**Tuning the minimum direct gap of K2TiHgTe4 (I-42m) by biaxial strain in the (001) plane**

We seek the biaxial strain in the (001) plane for which the minimum direct gap of K2TiHgTe4 (I-42m) equals 0.95 eV within 0.02 eV. The calculations are done with PBE using VASP 6.6.1. Only the settings -4.5, -3, -1.5 and 0 % were available for the runs.

We begin at 0 %. The result is 1.24 eV. Since the first setting lies at one end of the range, a result that is too high leaves only one side open. The search moves to -1.5 %. This run gives 1.15 eV. A linear estimate from the last two points puts the target near -4.8 %. We run at -4.5 %, the closest setting available. The result is 0.94 eV. The result falls within the tolerance. In total, the search took three runs.